### Finding the thickness of a film with (11-20) faces that gives RuWN2 (P3m1) the wanted work function

At what thickness of a film with (11-20) faces does the work function of RuWN2 (P3m1) come to 4.609 eV (within 0.030 eV)? To find out, we ran LDA calculations in VASP. Only a fixed set of settings is available for runs, namely 4.2, 5.6, 7.1 and 8.5 Å.

Our first run is at 7.1 Å, with a result of 4.863 eV. The value is too high, but one run does not show the direction. We try 4.2 Å next and get 4.306 eV.

The target lies between the results at 4.2 Å and 7.1 Å, so we try 5.6 Å, which lies between them. It gives 4.594 eV. With that, the result is inside the tolerance and no further runs are needed.